**TiPtGe (half-Heusler): setting the volume per atom with the strain along [001] under uniaxial stress**

We want to find the strain along [001] under uniaxial stress at which TiPtGe (half-Heusler) has a volume per atom of 17.362 Å³, give or take 0.005 Å³. To find it, we run PET-OMAD-S calculations in UPET. The available settings are limited to 0, +0.8, +1.6 and +2.4 %.

The first run, at 0 %, gives 17.267 Å³. Our current value is too low, and stretching a crystal usually gives it more volume. The search therefore moves to +1.6 %, which gives 17.329 Å³. A straight line through the last two runs reaches the target at about +2.45 %. The nearest setting available is +2.4 %, which gives 17.362 Å³. That is within the tolerance, so the search ends here.